## How the biaxial strain in the (0001) plane can be chosen to give Ga4TeSeS2 (P3m1) a required mean nearest-neighbour distance

This section shows how the biaxial strain in the (0001) plane needed for a mean nearest-neighbour distance of 2.4275 Å in Ga4TeSeS2 (P3m1) can be found by calculation. We accept a deviation of 0.0010 Å and use LDA in SIESTA 5.4.2. In the present case, a calculation can be run at -1.6, -0.8, 0, +0.8 and +1.6 % only.

Our starting point is +1.6 %, which gives 2.4410 Å.

The current value is too high. From physics we expect the following: stretching a crystal usually moves its atoms apart. Following this, we continue with 0 % and obtain 2.4271 Å.

The result meets the target of 2.4275 Å within the tolerance, and no further runs are needed.

Interpolation between the runs places the exact value of 2.4275 Å at about +0.046 %.